Screening crystals of space group P4/mmm by elastic constant C33

Question: which of 12 crystals of space group P4/mmm has an elastic constant C33 of 296.91 GPa, within 20.00 GPa? The elastic constant C33 is calculated one candidate at a time with MACE-MPA-0 in MACE. Known mean nearest-neighbour distances of the candidates, from earlier calculations:

```
candidate  mean nearest-neighbour distance (Å)
ScTaCd2O6                                2.119
Mn6Hg2CN                                 2.168
HfTiC2                                   2.257
Zn3Ni2Cu                                 2.536
AgPd2Sn                                  2.842
TiTaPb2O6                                2.153
Mn3Zn4W                                  2.606
CaEuTi2O6                                2.117
Li6BiAs                                  2.747
FeGe2                                    2.468
MgTiPd2                                  2.741
TiTaB2                                   2.275
```

Earlier results for crystals of space group P4/mmm show that those with a larger mean nearest-neighbour distance mostly have a lower elastic constant C33. This guides the choice of the next candidate. TiTaPb2O6 is calculated first and gives 228.66 GPa. Below target. Next is CaEuTi2O6, with a smaller mean nearest-neighbour distance of 2.117 Å: 325.27 GPa. To bring the value down, ScTaCd2O6 is chosen for its larger mean nearest-neighbour distance (2.119 Å). Result: 299.61 GPa. This crystal meets the target within the tolerance. The search stops here.